**Finding the pressure that gives BaZrAl2O6 (P4/mmm) a chosen lattice parameter c**

This section looks for the pressure at which the lattice parameter c of BaZrAl2O6 (P4/mmm) comes to 7.4060 Å (to within 0.0100 Å). The calculations use rigid-ion Morse in LAMMPS. Calculations can be run only at the following settings: 0, 5, 10 and 20 GPa.

The search starts at 0 GPa. The result there is 7.4659 Å.

As things stand the result is too high. We know that pressure usually shortens the lattice parameters, and this points towards 5 GPa. That setting gives 7.4061 Å.

The result falls within the tolerance, so no further runs are needed. In all, two runs were made.